# Search over biaxial strain in the (0001) plane for a chosen density of Al7As5P2 (R3m)

The aim was to find the biaxial strain in the (0001) plane at which the density of Al7As5P2 (R3m) reached 3.36 g/cm³, within 0.01 g/cm³. This was determined by calculations with PET-MAD-S 1.6 in UPET. The available settings were limited to -1, -0.5, 0, +0.5 and +1 %, and no runs were made at other values.

A first calculation at 0 % yielded 3.34 g/cm³. It was known that stretching a crystal usually lowers its density. As the value was too low, -0.5 % was chosen next, and it gave 3.36 g/cm³. The result lay within the tolerance around the target of 3.36 g/cm³, so no further run was made.